Determination of the strain along [001] under uniaxial stress at which Sn (I4_1/amd) attains a specified transverse strain

The aim is a transverse strain of -0.148 % (tolerance 0.030 %) for Sn (I4_1/amd), to be reached by adjusting the strain along [001] under uniaxial stress. All runs are carried out with VASP 6.6.1 at the SCAN level. Only the settings -1, -0.5, +0.5 and +1 % can be used for runs.

At -1 %, a value of 0.268 % is obtained. A value that is too high has been obtained up to this point. Given that a crystal that is stretched in one direction usually shrinks across it, the next run is made at +0.5 %. The result is -0.133 %. The result agrees with the target, -0.148 %, to within the tolerance. The search is therefore stopped.